# The hunt for a set surface energy among films that contain indium

Among 11 films that contain indium, the aim is one with a surface energy of 0.644 J/m², give or take 0.030 J/m². The surface energy is calculated with PET-MAD-S 1.6 in UPET for one candidate after another.

For every candidate, the mean nearest-neighbour distance is known from previous calculations:

<table>
<tr><th>candidate</th><th>crystal structure</th><th>film</th><th>mean nearest-neighbour distance (Å)</th></tr>
<tr><td>YSc2In2N5(010)</td><td>Imm2</td><td>4.6 Å</td><td>2.252</td></tr>
<tr><td>Sc2AlIn3N6(010)</td><td>C2/m</td><td>4.8 Å</td><td>2.113</td></tr>
<tr><td>AlInO3(11-20)</td><td>R3c</td><td>5.2 Å</td><td>1.907</td></tr>
<tr><td>GaIn3Sb4(010)</td><td>Cm</td><td>4.6 Å</td><td>2.709</td></tr>
<tr><td>AlGaInP3(010)</td><td>Imm2</td><td>6.0 Å</td><td>2.388</td></tr>
<tr><td>AlIn4As4P(11-20)</td><td>R3m</td><td>8.6 Å</td><td>2.538</td></tr>
<tr><td>GaIn4As5(100)</td><td>I-4</td><td>14.2 Å</td><td>2.588</td></tr>
<tr><td>Sc3AlInN5(110)</td><td>I4mm</td><td>4.5 Å</td><td>2.087</td></tr>
<tr><td>YScInN3(110)</td><td>I4mm</td><td>7.0 Å</td><td>2.250</td></tr>
<tr><td>In5As4P(11-20)</td><td>R3m</td><td>6.4 Å</td><td>2.601</td></tr>
<tr><td>Ga2In2As3P(11-20)</td><td>R3m</td><td>8.2 Å</td><td>2.460</td></tr>
</table>

Earlier results for films that contain indium show that those with a larger mean nearest-neighbour distance mostly have a lower surface energy, which helps guide the choice.

First up is Sc3AlInN5(110), with a result of 1.171 J/m². Since the value is above the target, AlGaInP3(010) follows, its mean nearest-neighbour distance of 2.388 Å being larger. It returns 0.906 J/m². A straight line through the last two results puts the target at a mean nearest-neighbour distance of about 2.686 Å. Of the candidates left, GaIn3Sb4(010) comes nearest (2.709 Å), and it gives 0.404 J/m². The last two points suggest, along a straight line, a mean nearest-neighbour distance near 2.556 Å. Among those left, AlIn4As4P(11-20) is closest at 2.538 Å, and its result is 0.618 J/m². This crystal fits, and the search ends here.